We search 14 crystals that contain gallium for one whose mean nearest-neighbour distance equals 2.6578 Å within 0.0300 Å. Each candidate requires a calculation with r2SCAN+D4, carried out in the unnamed code.

Each candidate's mean atomic mass is available beforehand and is shown in the table.

```
candidate   structure  mean atomic mass (u)
Al2GaSbAs2       P3m1                  65.9
GaSb         wurtzite                  95.7
GaInN2          P-4m2                  53.1
ZnAlGaO4         Imma                  32.3
GaSe             Pnnm                  74.3
GaInSeS         P-6m2                  73.9
Zn2GaAgS4       I-42m                  54.6
AlGaO3            R-3                  28.9
AlGa3As2P2        R3m                  56.0
GaIn2Sb2P        P3m1                  95.6
AlGa2AsP2        P3m1                  50.5
Al3GaAs2P2        P-1                  45.3
AlGa4InAs6         R3                  72.5
Ga2O3            R-3c                  37.5
```

Since earlier results for crystals that contain gallium show that a higher mean atomic mass mostly comes with a larger mean nearest-neighbour distance, the candidates are chosen with this in mind. The calculation for AlGa3As2P2, the first candidate, yields 2.3832 Å. Since the value lies below the target, GaSe follows, with its higher mean atomic mass of 74.3 u. It yields 2.4448 Å. This is too low, so a crystal with a higher mean atomic mass is chosen next: GaIn2Sb2P, with a mean atomic mass of 95.6 u. It gives 2.6095 Å. Too low. We move to a higher mean atomic mass and take GaSb, whose mean atomic mass is 95.7 u. The result is 2.6401 Å. The result falls within the tolerance, and the search among the crystals stops here after four runs.